The biaxial strain in the (0001) plane is sought at which the volume per atom of TaNbC2 (P-6) comes to 11.778 Å³, within 0.020 Å³. The volume per atom is calculated with PBEsol in VASP 6.6.1. Given: calculations can be carried out at -2.4, -1.6, -0.8 and 0 % and at no intermediate or further setting.

At 0 %, the first run gives 11.909 Å³.

The value so far is too high. Since stretching a crystal usually gives it more volume, the next setting is -0.8 %, on the side this indicates. It gives 11.790 Å³.

This is close enough to the target, and the search ends here after two runs.